Finding the pressure that gives LuTaO4 (P-4m2) the right lattice parameter a

To settle which pressure yields a lattice parameter a of 3.510 Å for LuTaO4 (P-4m2), within 0.002 Å, a series of PET-MAD-S 1.6 calculations was run in UPET. Runs are available at 0, 3, 6 and 9 GPa and at no other settings.

To begin with, a run at 0 GPa gives 3.536 Å. So far the result is too high. Physics offers a guide here: pressure usually shortens the lattice parameters. Following that hint, the next run uses 3 GPa and yields 3.523 Å. A linear estimate from the last two runs points to roughly 6.0 GPa, so the next run uses the nearest available setting, 6 GPa, and yields 3.510 Å. This is within the tolerance of the target value, so no further runs are needed.